Calculations with r2SCAN, done in VASP 6.6.1, are used to find the share of Sn replaced by Ga at which the density of BaSn5 (P6/mmm) comes to 6.02 g/cm³, within a tolerance of 0.03 g/cm³. For reference, the available settings are 0, 20, 60, 80 and 100 %, and no others.

The first run, at 60 %, gives 6.17 g/cm³.

The value is above the target, and a single run cannot tell the direction, so we try 80 % next. The result is 6.09 g/cm³.

A linear estimate from the last two runs puts the target near 98 %. The closest setting that can be used is 100 %, and it gives 6.02 g/cm³.

With 6.02 g/cm³ at 100 %, the target is met.